MoSeS (single layer): reaching a target maximum zone-centre phonon frequency without LO shift by varying the biaxial strain in its plane

The question here is at which biaxial strain in its plane the maximum zone-centre phonon frequency without LO shift of MoSeS (single layer) reaches 371.7 cm⁻¹, within 0.5 cm⁻¹. Calculations with GFN1-xTB in tblite answer it. One thing to be aware of is that the setting cannot be varied freely. Runs are possible at 0, +0.5, +1 and +2 % and at no other values.

The first run, at 0 %, gives 376.7 cm⁻¹. Starting at an extreme setting has a useful consequence here: the value was too high, so every remaining candidate lies on the same side. The next run used +1 % and returned 371.9 cm⁻¹. That is close enough to 371.7 cm⁻¹, so no further runs were needed.